Our question is which of 12 crystals that contain caesium has an effective hole mass of 0.17 mₑ, allowing a tolerance of 0.01 mₑ. We calculate the effective hole mass with PBE+D3 in CP2K, one candidate after another.

Earlier calculations have already provided the band gap for every candidate, as shown in the table below.

```
candidate             structure  band gap (eV)
Cs2GeSnCl6               P4/mmm            0.7
Cs2AgSbBr6                Fm-3m            0.9
CsPbI3         cubic perovskite            1.1
Cs3HI2                   P4/mmm            2.9
Cs2BaPbCl6               P4/mmm            2.7
Cs2GeSnBrCl5               Pmmm            0.6
Cs2GeSnBr3Cl3              Pmmm            0.4
Cs2Pb2IBr2Cl3              Fmmm            1.6
Cs2BaPbBr6               P4/mmm            2.3
CsGeI3         cubic perovskite            0.4
Cs2BaPbI6                P4/mmm            1.7
Cs2GeSnBr4Cl2              Pmmm            0.4
```

Earlier work on crystals that contain caesium shows a trend that helps here, since a larger band gap tends to come with a larger effective hole mass. Following this trend, we can pick the next candidate more sensibly. For Cs3HI2, the first candidate, the result is 2.33 mₑ. To bring the value down toward the target, we pick a crystal with a smaller band gap, namely Cs2GeSnBr3Cl3 with 0.4 eV. It yields 0.07 mₑ. That falls short of the target, so we move to a larger band gap and calculate Cs2GeSnCl6 (0.7 eV). The result is 0.09 mₑ. Estimate by straight line: band gap ≈ 1.9 eV. Next Cs2BaPbI6 (1.7 eV): 0.24 mₑ. From a linear estimate based on the last two results, the target lies at a band gap of about 1.2 eV. Among those left, CsPbI3 is nearest (1.1 eV) and gives 0.09 mₑ. A linear estimate from the last two results gives a band gap of about 1.4 eV. The closest remaining candidate is Cs2Pb2IBr2Cl3, at 1.6 eV. The result is 0.16 mₑ. So this is the crystal we were looking for, with a result close enough to 0.17 mₑ. The search took six runs.